For AlAs (wurtzite), the thickness of a film with (11-20) faces is sought that gives a band gap of 2.872 eV to within 0.020 eV. Each setting is evaluated with PBE0@PBE in GPAW. The crystal structures were relaxed beforehand with PBEsol. Calculations are available only at 4, 8, 12 and 16 Å, so the question can be answered only for these settings.

The search begins at 16 Å, where the result is 2.815 eV. Because the opening run at the extreme end of the range already produced a value below the target, the search could move in one direction only. At 8 Å the result was 2.991 eV.

With the target enclosed by the values at 8 Å and 16 Å, a run at the intermediate setting 12 Å follows. The result is 2.867 eV. That value is acceptable, and the search is complete.

All calculations made in the course of the search appear in the following table, in chronological order.

| thickness (Å) | band gap (eV) |
|---|---|
| 16 | 2.815 |
| 8 | 2.991 |
| 12 | 2.867 |